We search 14 crystals that contain carbon for one with a Young's modulus of 284 GPa (to within 10 GPa), calculating candidates one by one with GFN1-xTB in tblite 0.8.0.

We start from the volume per atom of the candidates, as found in earlier calculations.

| candidate | structure | volume per atom (Å³) |
|---|---|---|
| GeSiC2 | P4/mmm | 9.860 |
| Si5SnC2 | Amm2 | 16.544 |
| ZrSi3Ge3C | P3m1 | 20.898 |
| Ge2C | Fd-3m | 15.222 |
| Si7SnC8 | F-43m | 11.471 |
| HfV3C4 | C2/m | 9.333 |
| Si2GeC | P-4m2 | 16.307 |
| SiGe7Sn2C10 | C2 | 12.425 |
| V4C3N | Pm-3m | 8.652 |
| GeSnC14 | P-4m2 | 7.307 |
| TiGe3C4 | P3m1 | 12.195 |
| LiZnC12 | P6/mmm | 11.392 |
| SiC2 | P3m1 | 9.434 |
| Si8GeSnC10 | C222 | 11.538 |

For crystals that contain carbon, earlier results suggest that the Young's modulus is mostly lower where the volume per atom is larger, and the search follows this trend.

1. Starting with HfV3C4, we obtain a Young's modulus of 273 GPa.
2. The value is too low, and V4C3N, having a smaller volume per atom of 8.652 Å³, is therefore examined. It gives 286 GPa.

This crystal is the one we were looking for, and the search ends here after two runs.